The goal is to find, among 15 crystals that contain aluminium, a crystal with an elastic constant C33 of 309.76 GPa. A deviation of 10.00 GPa is accepted. The elastic constant C33 of each candidate is computed separately with PET-OMat-S in UPET. The table below gives the formation energy of each candidate, taken from earlier calculations.

| candidate | formation energy (eV/atom) |
|---|---|
| Ti2AlNi2P (R3m) | −0.67 |
| ScAl5N6 (P3m1) | −1.45 |
| AlCuAg2 (I-4m2) | −0.05 |
| Ta6Al7 (R-3m) | −0.25 |
| AlNi6Pt (P4/mmm) | −0.24 |
| V6AlSiC4 (P-6m2) | −0.55 |
| Al2GaSb2N (P3m1) | 0.08 |
| NbCr2AlS6 (R3) | −0.83 |
| AlGa2AsP2 (P3m1) | −0.44 |
| Al5Ni2PtRu2 (P4/mmm) | −0.72 |
| Al3Cu2Ru (P4/mmm) | −0.42 |
| ZrNb4AlN6 (P3m1) | −1.09 |
| Al2B3As5 (R3m) | 0.00 |
| Al2In2CoAu (R-3m) | −0.23 |
| AlGaBi2 (I-42d) | 0.08 |

Earlier results indicate a rule for crystals that contain aluminium. Those with a higher formation energy mostly show a lower elastic constant C33. The search relies on this rule. The first candidate is Al3Cu2Ru. Its elastic constant C33 comes out as 196.62 GPa. The value is below the target. The next candidate needs a lower formation energy. NbCr2AlS6 has −0.83 eV/atom and gives 105.83 GPa. For NbCr2AlS6, the result went the wrong way. The formation energy alone does not determine the outcome. Since that is too low, ScAl5N6, with a lower formation energy of −1.45 eV/atom, is next. Result: 306.41 GPa. This crystal meets the requirement. The search ends after three runs.